This search looks among 9 crystals of space group I4mm for one whose mean nearest-neighbour distance is 2.649 Å within 0.040 Å, calculating candidates one by one with LDA in SIESTA.

Each candidate's mean atomic mass, already known, appears in the table below.

\begin{tabular}{lr}
\hline
candidate & mean atomic mass (u) \\
\hline
K4Mg4Sb3As & 58 \\
In2CuBi2 & 142 \\
Cs2ZrI5Br & 119 \\
Cs2SnI5Br & 122 \\
Bi3SbBr4O4 & 94 \\
In2AuBi2 & 169 \\
In2AgBi2 & 151 \\
WSnO5 & 55 \\
MgGe2SnO4 & 44 \\
\hline
\end{tabular}

Previous results for crystals of space group I4mm suggest that their mean nearest-neighbour distance mostly rises with the mean atomic mass, being larger where the mean atomic mass is higher. This relation guided which candidates were tried.

The first candidate is In2AuBi2, whose mean nearest-neighbour distance comes out as 3.114 Å.

This is too high, so a crystal with a lower mean atomic mass comes next: Cs2SnI5Br, whose mean atomic mass is 122 u. It gives 3.046 Å.

The value exceeds the target, so the next candidate has a lower mean atomic mass. This is Bi3SbBr4O4, with 94 u, and it gives 2.554 Å.

The result is below the target, so Cs2ZrI5Br, with a higher mean atomic mass of 119 u, is calculated next and gives 3.000 Å.

Taken together, the results so far and the rule that guided the search place the wanted crystal at a mean atomic mass between 94 u and 119 u, yet none of the candidates still untried falls in that interval. The closest result came from Bi3SbBr4O4, at 2.554 Å, and the search ends here after four runs.